The strain normal to the plane of ZrHfTa2Si4 (Pmm2) depends on the biaxial strain in the (001) plane. We seek the setting that gives 1.602 %, within 0.300 %, using calculations with r2SCAN in GPAW. The search is restricted to the settings at which runs can be performed, namely -2, -1, +1 and +2 %.

Starting at +1 %, we obtain −1.310 %. We know from physics that a crystal that is stretched in a plane usually gets thinner across it. With the present value too low, the appropriate next setting is −2 %, and the calculation there gives 4.266 %. A straight line through the last two runs reaches the target at about −0.6 %. The nearest available setting is −1 %, which gives 1.641 %. This value is close enough to 1.602 %, and the search is complete after three runs.